## Finding the pressure that gives Ti (P6/mmm) a wanted basal-plane Drude plasma energy

For Ti (P6/mmm), we look for the pressure that brings the basal-plane Drude plasma energy to 3.5 eV, within 0.1 eV. Each setting is calculated with r2SCAN, using the unnamed plane-wave code. The calculations are limited to 0, 4, 8 and 12 GPa, and no other settings are possible.

A first calculation at 4 GPa gives 3.0 eV. This is too low, and one run does not show which way to go, so a second run is made at 12 GPa. It gives 3.5 eV. With this, the target 3.5 eV is met within the tolerance. The search is complete.